Search for the share of Tl replaced by K that brings the density of LiTlIBr (R3m) to 5.56 g/cm³, within 0.10 g/cm³. The values are calculated with PET-MAD-S 1.6 in UPET 0.3.1. The calculations can be done at 0, 33.3, 66.7 and 100 % and at no other setting.

Start at 66.7 %. Result: 4.10 g/cm³. This is too low. One run does not show the direction. A second run at 0 % gives 5.57 g/cm³. The value 5.57 g/cm³ at 0 % is within tolerance. The search ends after two runs.